**Biaxial strain in the (11-20) plane needed for a chosen density in SrTiO3 (R3m)**

Target: a density of 5.061 g/cm³ for SrTiO3 (R3m), within 0.008 g/cm³. Setting: biaxial strain in the (11-20) plane. Method: PET-OMat-S+D3(BJ) in UPET 0.3.1. The available settings are limited to 0, +0.75, +1.5 and +2.25 %.

At +2.25 %, the first result is 4.895 g/cm³. So far the result is too low, and stretching a crystal usually lowers its density. That points to +0.75 %, and the run there gives 5.005 g/cm³.

Using a straight line through the two latest runs, the estimate is about -0.01 %. The nearest setting available is 0 %. Result: 5.060 g/cm³. Close enough to 5.061 g/cm³, so no further runs are needed.